At which share of N replaced by C does the mean nearest-neighbour distance of TiMo3N4 (P-6m2) reach 2.1298 Å, within 0.0008 Å? To answer this, calculations with PBEsol in the unnamed plane-wave code are run at several settings. In answering it, we can draw only on calculations at 0, 25, 50, 75 and 100 %, the settings at which runs are possible.

The search opens with a run at 50 %, and the result is 2.1478 Å. This is too high, and a single run does not tell us which way to move, so a second run is made at 100 %. It gives 2.1684 Å. From the last two points, a straight line hits the target at about 6 %. Running at 0 %, as close as the settings allow, yields 2.1302 Å. The result is close enough to the target value of 2.1298 Å to fall within the tolerance, and the search is complete after three runs.